The question here is which of 14 crystals that contain magnesium has a shear modulus of 63 GPa to within 6 GPa. We calculate the shear modulus candidate by candidate with PBEsol+D3, using SIESTA.

Earlier calculations give the mean nearest-neighbour distance for every candidate, as summarised in the following table.

\begin{tabular}{lr}
\hline
candidate & mean nearest-neighbour distance (Å) \\
\hline
MgBe2As2 (P-3m1) & 2.36 \\
MgO (zinc blende) & 1.99 \\
MgTe (NiAs type) & 2.95 \\
Mg2Zn3O5 (R3m) & 1.97 \\
MgGeN2 (R-3m) & 2.09 \\
Mg2HgTe2Se (I-4m2) & 2.69 \\
MgZnSe2 (R3m) & 2.47 \\
MgBe2N2 (P-3m1) & 1.85 \\
Mg3Te2S (I-4m2) & 2.62 \\
MgHgTeSe (Pmm2) & 2.65 \\
MgCdSe2 (R3m) & 2.58 \\
SrMgSe2 (R-3m) & 2.85 \\
MgI2 (CdI2 type) & 2.92 \\
MgGaInSe4 (R3m) & 2.53 \\
\hline
\end{tabular}

We are guided by earlier results for crystals that contain magnesium, in which a larger mean nearest-neighbour distance mostly came with a lower shear modulus.

1. First in line is Mg2HgTe2Se. Its shear modulus is 11 GPa.
2. This is too low, so we turn to a crystal with a smaller mean nearest-neighbour distance: MgBe2As2, whose mean nearest-neighbour distance is 2.36 Å. It gives 42 GPa.
3. Drawing a straight line through the last two points, we expect the target at a mean nearest-neighbour distance of roughly 2.14 Å. MgGeN2 (R-3m), at 2.09 Å, is the nearest of those remaining and gives 159 GPa.

In short, the search comes up empty. Judging by the results so far and the rule we followed, the wanted crystal should have a mean nearest-neighbour distance between 2.09 Å and 2.36 Å, but the candidates not yet computed all lie outside this range. The closest value we obtained was 42 GPa, for MgBe2As2.